# Reaching a chosen density in ZrVW (Imma) by adjusting strain along [001] under uniaxial stress

At which strain along [001] under uniaxial stress does the density of ZrVW (Imma) reach 10.61 g/cm³, within 0.01 g/cm³? To answer this, calculations with PBEsol in VASP are run at several settings. In answering it, we can draw only on calculations at -1.2, 0, +1.2 and +2.4 %, the settings at which runs are possible.

At 0 %, the initial run gives a value of 10.58 g/cm³. The result up to this point is too low. It is known that stretching a crystal usually lowers its density, so the setting has to be shifted accordingly, and with -1.2 % the calculation gives 10.61 g/cm³. This lies within the tolerance of the target, so the search ends here.